The question is at which biaxial strain in the (11-20) plane the band gap of SiO2 (P6_222) reaches 5.334 eV, to within 0.010 eV. We answer it by calculation with PBE in Quantum ESPRESSO. The calculations are limited to a fixed set of settings, namely -3, -1.5, 0 and +1.5 %, and no values in between are available.

Starting at -1.5 %, we find 5.525 eV. That is too high, and from one run we cannot tell which way to go. So we try -3 % as well, which gives 5.529 eV. That moved away from the target. The next run is on the other side, at +1.5 %, and gives 5.329 eV. This is within the tolerance, and the search is complete after three runs. An interpolation between the runs places exactly 5.334 eV at roughly +1.42 %.